At which biaxial strain in the (0001) plane does the mean nearest-neighbour distance of Hg2SeS (P3m1) reach 2.625 Å, within 0.002 Å? Calculations with r2SCAN in VASP 6.6.1 answer this. Each candidate setting must come from this list: -2.4, -1.2, 0, +1.2 and +2.4 %.

A first calculation at 0 % yields 2.599 Å. So far the result is too low, and physics points the way: stretching a crystal usually moves its atoms apart. The search therefore tries +1.2 % and obtains 2.612 Å. Drawing a straight line through the two latest points puts the target near +2.4 %. At +2.4 %, the nearest setting we can use, the value is 2.624 Å. The value falls inside the tolerance around the target, which ends the search after three runs.

The table that follows brings the runs together in the order in which we performed them.

| strain (%) | mean nearest-neighbour distance (Å) |
|---|---|
| 0 | 2.599 |
| 1.2 | 2.612 |
| 2.4 | 2.624 |